What pressure brings the density of Au2Bi (cubic Laves) to 16.78 g/cm³? We accept anything within 0.04 g/cm³ and find it with PET-OMAD-S calculations in UPET. The settings we can run are 0, 2, 4 and 6 GPa, and those are the only ones available to us.

The first run is at 0 GPa, and it gives 16.03 g/cm³.
Here the physics tells us where to go: pressure raises the density. Our value is too low, so we step to 4 GPa and get 16.53 g/cm³.
Putting a straight line through the last two results puts the target at roughly 6.0 GPa. The closest setting is 6 GPa, and there we get 16.76 g/cm³.
That falls within the tolerance, so we are done.

The table below lists every run from this section, in the order we ran them.

<table>
<tr><th>pressure (GPa)</th><th>density (g/cm³)</th></tr>
<tr><td>0</td><td>16.03</td></tr>
<tr><td>4</td><td>16.53</td></tr>
<tr><td>6</td><td>16.76</td></tr>
</table>